For Sc2SiGeO7 (Cm), we look for the pressure at which the lattice parameter b comes to 8.594 Å, allowing 0.010 Å either way. We use PBE in ABINIT for each calculation. One practical point before we go on: calculations can be done only at 0, 4, 8 and 12 GPa.

The first run, at 0 GPa, gives 8.685 Å. So far the value is too high. Here some physics helps: pressure usually shortens the lattice parameters. Following that, we try 4 GPa and get 8.591 Å. Good, that lies within the tolerance of the target value. The search ends here. For exactly 8.594 Å, interpolation between the runs gives a setting of about 3.87 GPa.